Here we search 9 point defects in crystals that contain niobium for one with a gap between filled and empty levels of 1.600 eV, with a tolerance of 0.060 eV. Each step is an r2SCAN calculation in the unnamed code for a single candidate.

Here is the change in volume per atom for each candidate, as found in earlier calculations.

| candidate | crystal structure | defect | change in volume (%) |
|---|---|---|---|
| LaNbO4 | I4_1/a | Re-doped, cell of 48 atoms | −0.012 |
| LiNbO2 | P6_3/mmc | 6.25% Se | 6.393 |
| Y2TaNbO8 | C2 | P-doped, cell of 24 atoms | 7.074 |
| NbN | I4_1md | Ti-doped, cell of 36 atoms | −0.662 |
| KNbO3 | Amm2 | Ba-doped, cell of 30 atoms | −0.572 |
| Ca2Nb2O7 | Fd-3m | Bi-doped, cell of 44 atoms | 0.601 |
| MgTaNbO6 | P-42_1m | Mo-doped, cell of 36 atoms | −0.471 |
| LiNbO3 | R3c | 12.5% Cu | 0.799 |
| Mg3Nb6O11 | P-3m1 | Ta-doped, cell of 40 atoms | −0.015 |

Earlier results for point defects in crystals that contain niobium show that those with a larger change in volume per atom mostly have a larger gap between filled and empty levels. We can use this to guide our choice.

1. The first candidate is Mo-doped MgTaNbO6, and its gap between filled and empty levels comes out as 0.563 eV.
2. The result is below the target. Following the rule of thumb, we move to a larger change in volume per atom and choose LiNbO2 with 6.25% Se (6.393 %), which gives 1.656 eV.

We are now close enough to the target of 1.600 eV, and this crystal is the one we wanted.